### Crystals of space group R3m screened by density

The aim was to find which of 9 crystals of space group R3m had a density of 6.226 g/cm³, within 0.070 g/cm³. The density was calculated with SevenNet-0+D3(BJ) in SevenNet, one candidate at a time. The candidates and their known values of mean atomic mass were as follows.

| candidate | mean atomic mass (u) |
|---|---|
| InCdAsTe | 107.4 |
| GaInTeSe | 97.8 |
| InCdBiTe | 141.0 |
| Bi3SbTe3S3 | 122.8 |
| MoSeS | 69.0 |
| BiSbTe3 | 142.7 |
| W3MoS8 | 75.3 |
| Mg2Cd3O5 | 46.6 |
| InCdSbTe | 119.1 |

In earlier results for crystals of space group R3m, those with a higher mean atomic mass had mostly shown a higher density. The candidates were selected on this basis.

1. The first candidate, Bi3SbTe3S3, gave a density of 7.179 g/cm³.
2. This was too high, so a crystal with a lower mean atomic mass came next: W3MoS8, with 75.3 u. It gave 7.219 g/cm³.
3. Against the rule of thumb, the result for W3MoS8 lay further from the target than before. The mean atomic mass thus did not account for everything, and the search proceeded. Since the value was above the target, the search moved to a lower mean atomic mass with Mg2Cd3O5, at 46.6 u, which gave 5.258 g/cm³.
4. A linear estimate from the last two results placed the target near a mean atomic mass of 60.8 u. The closest remaining candidate was MoSeS, at 69.0 u, which gave 6.193 g/cm³.

This crystal met the tolerance, and the search stopped after four runs.